For SiSn (zinc blende), we search for the share of Sn replaced by Ge that gives a volume per atom of 21.237 Å³ within 0.300 Å³. The calculations use PBEsol in VASP 6.6.1. The available settings are 0, 25, 50, 75 and 100 %, and no others.

We start at 25 % and obtain 25.455 Å³.

To find the direction from a value that is too high, we add a run at 50 %, which yields 24.007 Å³.

From a linear estimate through the last two runs, the target lies at about 98 %. The closest setting we can use is 100 %, which gives 21.245 Å³.

This is close enough to the target of 21.237 Å³, which ends the search after three runs.